We want the biaxial strain in the (001) plane at which Co2SbAsS2 (P2_1) has an in-plane stress of 3.148 GPa. A deviation of up to 0.400 GPa is acceptable. The calculations use PBE in VASP 6.6.1. Only the settings -1.6, -0.8, +0.8 and +1.6 % are open to us.

First run: at -0.8 %, the result is -2.566 GPa. So far the value is too low. We know that more stretching needs more tensile stress. The search therefore moves to +0.8 %. The result is 2.354 GPa. Right direction, not yet far enough. The run at +1.6 % yields 4.500 GPa. The target, 3.148 GPa, falls between the results for +0.8 % and +1.6 %. These two settings are neighbours. Neither run comes within the tolerance. +0.8 % is closest, with 2.354 GPa. Linear interpolation puts the target at about +1.10 %.